### Determination of the biaxial strain in its plane that gives Ga5InTe6 (single layer) a specified effective electron mass

For Ga5InTe6 (single layer), the biaxial strain in its plane is sought at which the effective electron mass equals 0.223 mₑ within a tolerance of 0.005 mₑ. The effective electron mass is calculated with LDA using GPAW. The geometries were not optimized with the present method. They had been relaxed with r2SCAN in advance. Calculations are available only at -2.4, -1.2, 0, +1.2 and +2.4 %.

At 0 %, the starting point, the calculation gives 0.293 mₑ. The value is too high, and one run alone does not indicate the direction of change. A second run at -2.4 % is therefore made, giving 0.405 mₑ. On a linear estimate from the last two points, the target would be met at about +1.5 %. A run at +1.2 %, the nearest setting available, gives 0.220 mₑ. This is within the tolerance of the target, and the search ends here.